Determination of the biaxial strain in the (111) plane at which InP (zinc blende) attains a specified longitudinal speed of sound

The aim is to find the biaxial strain in the (111) plane at which InP (zinc blende) has a longitudinal speed of sound of 4.84 km/s, to within 0.01 km/s. Calculations were performed with PBEsol using Quantum ESPRESSO 7.5. Calculations are available only at the following settings: -0.75, 0, +0.75 and +1.5 %.

The first run, at 0 %, gives 4.79 km/s. This is below the target. Since one run does not show which direction to take, a second run is made at +0.75 %, giving 4.74 km/s.

A straight line through the last two runs reaches the target at about -0.75 %. The nearest available setting is -0.75 %, which gives 4.84 km/s. The search therefore ends, having required three runs in total.